### Choosing the share of P replaced by As that gives LiZnP (half-Heusler) a wanted Young's modulus

At which share of P replaced by As does the Young's modulus of LiZnP (half-Heusler) come to 113 GPa, within 1 GPa? This is answered with calculations in UPET, using PET-OMAD-S. Calculations are available only at 0, 25, 50, 75 and 100 %.

The first setting tried is 25 %. The calculation gives 119 GPa. This value is too high. One run does not show which way to go. A second run is therefore made at 0 %. It gives 128 GPa. A straight line through the two latest runs suggests about 42 %. The run is made at 50 %, the closest available setting. It gives 113 GPa. The result falls inside the tolerance. The search is complete.

The runs described above are summarized in the next table. Their order is the order in which they were made.

| share replaced (%) | Young's modulus (GPa) |
|---|---|
| 25 | 119 |
| 0 | 128 |
| 50 | 113 |